**Screening crystals of space group P4/mmm that contain oxygen by volume per atom**

A volume per atom of 13.045 Å³ is wanted, within 0.200 Å³. The candidates are 11 crystals of space group P4/mmm that contain oxygen. Each is calculated in turn, with PBEsol in VASP 6.6.1. The mean atomic mass of each candidate is available beforehand. It is shown here.

| candidate | mean atomic mass (u) |
|---|---|
| HfSnO4 | 60.2 |
| TcWO6 | 47.1 |
| ZrNb2Pb3O9 | 69.5 |
| Ba2FeMoO6 | 52.2 |
| Ba3ZrSn2O9 | 59.0 |
| BaCa2PbO | 88.1 |
| MgZrAl2O6 | 26.5 |
| Sr2TiNbO6 | 41.2 |
| Sr2MnAlO6 | 35.3 |
| Ba2VBiO6 | 63.1 |
| FeCoO2 | 36.7 |

Earlier results for crystals of space group P4/mmm that contain oxygen show that those with a higher mean atomic mass mostly have a larger volume per atom. This is used to guide the choice.

For ZrNb2Pb3O9, taken first, a volume per atom of 13.514 Å³ is found. This is too high. So a crystal with a lower mean atomic mass is taken next: Ba2VBiO6, with 63.1 u. It gives 14.596 Å³. For Ba2VBiO6, the value moved the wrong way. The mean atomic mass is therefore not the only factor. The search goes on. A lower mean atomic mass is needed after this high result, and Ba3ZrSn2O9, at 59.0 u, is calculated next, giving 14.335 Å³. The last two results are joined by a straight line. It meets the target near a mean atomic mass of 38.7 u. So FeCoO2 is taken, at 36.7 u, and gives 9.358 Å³. By a linear estimate, a mean atomic mass of about 53.2 u is needed. The closest remaining candidate is Ba2FeMoO6 (52.2 u). The result is 12.970 Å³. The target of 13.045 Å³ is met by this crystal. The search stops here.